**Which of the crystals that contain silicon has the wanted band gap**

Among 9 crystals that contain silicon, which has a band gap of 1.1 eV? We accept a deviation of 0.2 eV. The band gap comes from mBJ calculations in VASP, one candidate at a time. Before these calculations, each structure was relaxed with r2SCAN.

We already have the mean atomic mass for all candidates. The table lists it.

| candidate | structure | mean atomic mass (u) |
|---|---|---|
| KLaSiS4 | P2_1/m | 47.76 |
| Si5Ge5Sn2 | Cm | 61.75 |
| Si3GeO8 | C2/m | 23.74 |
| Y4SiO8 | C2/m | 39.36 |
| Si2GeSnO8 | Imm2 | 31.29 |
| SiGeO4 | P2 | 27.45 |
| HfSiSn2O8 | Pmmm | 47.67 |
| ZnAg2SiSO3 | Pc | 48.66 |
| CsAlSiO4 | P6_3 | 36.00 |

Earlier results for crystals that contain silicon link the two properties: a higher mean atomic mass usually means a smaller band gap. We use this to choose.

1. We start with Si3GeO8, which gives 5.7 eV.
2. Since the value is too high, the next candidate has a higher mean atomic mass. That is HfSiSn2O8, with 47.67 u. Its result is 3.2 eV.
3. That is too high. So we take a crystal with a higher mean atomic mass: Si5Ge5Sn2, at 61.75 u. It gives 0.6 eV.
4. The value is too low. Next comes ZnAg2SiSO3, whose mean atomic mass is lower, at 48.66 u. It gives 2.3 eV.

The search stopped after four runs without a match. The guiding rule and the results place the wanted mean atomic mass between 48.66 u and 61.75 u. No untried crystal lies in this interval. The closest value, 0.6 eV, belonged to Si5Ge5Sn2.